**Looking for the right minimum direct gap among crystals that contain arsenic**

Which of 9 crystals that contain arsenic has a minimum direct gap of 0.309 eV, within 0.070 eV? To find out, we calculate the minimum direct gap with PBEsol in VASP 6.6.1, one candidate at a time.

From previous calculations, the candidates have these values of formation energy:

| candidate | formation energy (eV/atom) |
|---|---|
| Ca3AsF3 (Pm-3m) | -2.572 |
| Al2In3As2P3 (R3m) | -0.292 |
| Al5As4P (Imm2) | -0.459 |
| Ga3AsP2 (Imm2) | -0.370 |
| Al5B2As7 (R3m) | -0.135 |
| Ca2AsI (P3m1) | -1.437 |
| Ga5InAs6 (R3) | -0.276 |
| AlInAsN3 (P2_1) | -0.240 |
| Ba5As3H (P6_3/mcm) | -1.008 |

Previous results give us a rule of thumb for crystals that contain arsenic. When their formation energy is higher, their minimum direct gap is mostly smaller, and this guides the choice.

Our first calculation, for Ga3AsP2, gives 1.302 eV. The value lies above the target. A crystal with a higher formation energy should help, so Al5B2As7 (-0.135 eV/atom) is next, giving 0.352 eV. This is the crystal we were looking for.